Picking one of the single layers that contain sulfur by its electron affinity

We look for an electron affinity of 5.23 eV, within 0.04 eV, among 9 single layers that contain sulfur. Each candidate is calculated in turn with RPBE in GPAW. Before these calculations, the structures had been relaxed with PBEsol. The table below collects the band gap for every candidate, as found in earlier calculations.

| candidate | band gap (eV) |
|---|---|
| Hf2SnS6 | 1.170 |
| SnSeS | 1.054 |
| TiSn2S6 | 0.669 |
| ZrSeS | 0.676 |
| ZrMoS4 | 0.000 |
| ZrPtSn2S8 | 1.179 |
| Mo2SeS3 | 1.714 |
| PtSnS4 | 1.302 |
| Hf2TiS6 | 0.615 |

Among single layers that contain sulfur, a larger band gap has mostly gone with a smaller electron affinity in earlier results. The search uses this to pick candidates. Candidate 1 is Hf2SnS6. The calculation gives 5.28 eV. The result is too high. We move to a crystal with a larger band gap, ZrPtSn2S8 (1.179 eV), which gives 5.22 eV. So this crystal meets the target 5.23 eV, and no further candidates need to be checked.